To find the thickness of a film with (110) faces for which the density of states near the Fermi level of ScAg (CsCl type) is 1.265 states/eV per atom (within 0.003 states/eV per atom), I ran a series of PBE calculations in FLEUR. Only 4.9, 7.3, 9.7 and 12.2 Å can be used as settings.

A first run at 12.2 Å results in 1.069 states/eV per atom. The value from the first run, taken at an end of the range, was too low. The settings left to try all lie on the same side of it. Of these, 9.7 Å is next, with a result of 1.119 states/eV per atom.

That moved the result toward the target without reaching it, so the next run was further along, at 4.9 Å. It yields 1.271 states/eV per atom. With the target between the values at 4.9 Å and 9.7 Å, I chose 7.3 Å, which lies between these settings, and obtained 1.264 states/eV per atom. That is close enough to the target of 1.265 states/eV per atom, and no further runs were needed.